For MgZnO2 (P-4m2), the question is which biaxial strain in the (001) plane yields a maximum zone-centre phonon frequency without LO shift of 573.1 cm⁻¹, within 0.6 cm⁻¹. The answer is sought through LDA calculations performed with VASP. The admissible settings are limited to -3, -2, -1 and 0 %.

The run at 0 % returns 560.5 cm⁻¹.
An extreme setting was used for the first run, and the resulting value fell short of the target. The remaining settings all lie on one side of it. Of these, −2 % came next and gave 563.6 cm⁻¹.
The direction was correct, though the step was too small. At −3 %, further on, the value is 573.4 cm⁻¹.
With this result inside the tolerance, the search stops.

The runs described above are collected in the table that follows, ordered as they were performed.

```
strain (%)	max. phonon at Γ, no LO shift (cm⁻¹)
0	560.5
-2	563.6
-3	573.4
```